Task: find, among 9 crystals that contain potassium, a crystal whose minimum direct gap is 1.711 eV (tolerance 0.200 eV). Method: r2SCAN, program: GPAW 26.7.0, one candidate per run.

Earlier calculations give the mean nearest-neighbour distance for each candidate, as listed below.

| candidate | structure | mean nearest-neighbour distance (Å) |
|---|---|---|
| KHf2BiO6 | Fm-3m | 2.2248 |
| KNaBeF4 | P6_3 | 1.8086 |
| CsK2Sb | Heusler | 3.7354 |
| K2NaYF6 | Fm-3m | 2.3453 |
| KPTeH2O3 | Cm | 1.5537 |
| KS | P-62m | 2.6552 |
| KYHf2O6 | Amm2 | 2.1362 |
| CsK2Bi | Heusler | 3.8031 |
| K2ICl | P4/mmm | 3.3685 |

Within crystals that contain potassium, earlier results show that candidates with a larger mean nearest-neighbour distance mostly have a smaller minimum direct gap. The next candidate is chosen accordingly.

First candidate: KNaBeF4, with 7.034 eV. The last result is too high, so the next candidate has a larger mean nearest-neighbour distance: CsK2Sb, with 3.7354 Å. It gives 1.618 eV. This crystal meets the target 1.711 eV within the tolerance, so it is the one sought. The search ends after two runs.